We want a crystal with a density of 7.0 g/cm³, give or take 0.1 g/cm³, from a set of 13 crystals of space group R3m that contain selenium. Each candidate gets its own rev-vdW-DF2 calculation in Quantum ESPRESSO.

The mean atomic mass of every candidate is already known and listed below.

```
candidate     mean atomic mass (u)
Mo4Se7S                       80.7
HfSeS                         96.5
ScSbSe3                       80.7
Sc2GeTe3Se                    89.2
SnPbTeSe2                    122.3
GeSb2Te2Se2                  104.2
Ge2BiSbSe5                    96.8
In2SnTe2Se2                  108.8
Al2TeSe                       65.1
Ga2TeSe                       86.5
Ge2Bi4Te5Se3                 132.6
Cd4SnSeS4                     77.6
In2TeSe                      109.1
```

Earlier results for crystals of space group R3m that contain selenium show that those with a higher mean atomic mass mostly have a higher density. We use this to choose the next candidate. The first candidate is Cd4SnSeS4. Its density comes out at 6.0 g/cm³. The value falls short, so we pick Ge2BiSbSe5, with a higher mean atomic mass of 96.8 u. Its result is 6.1 g/cm³. Since the result is too low, we turn to In2TeSe, which has a higher mean atomic mass (109.1 u). It gives 5.5 g/cm³. The rule of thumb fails for In2TeSe, whose result moved away from the target. The mean atomic mass is clearly not the whole story. Since the result is too low, we turn to Ge2Bi4Te5Se3, which has a higher mean atomic mass (132.6 u). It gives 7.2 g/cm³. The linear estimate is a mean atomic mass of about 129.8 u. SnPbTeSe2, whose mean atomic mass is 122.3 u, comes nearest and gives 7.0 g/cm³. This crystal meets the target, and we stop.